## Setting the lattice parameter a of Bi2TeSeS (single layer) by variation of share of Bi replaced by Sc

For Bi2TeSeS (single layer), the share of Bi replaced by Sc is varied until the lattice parameter a comes to 4.01 Å within 0.01 Å. Method: LDA, program: GPAW. Runs are possible only at the following settings: 0, 25, 50 and 75 %.

A first run at 50 % gives 3.92 Å. The value is below the target. A second run at 75 % is made to find the direction and gives 3.83 Å. A straight line through the last two runs reaches the target at about 25 %. The nearest available setting, 25 %, gives 4.01 Å. This is within the tolerance, and the search ends.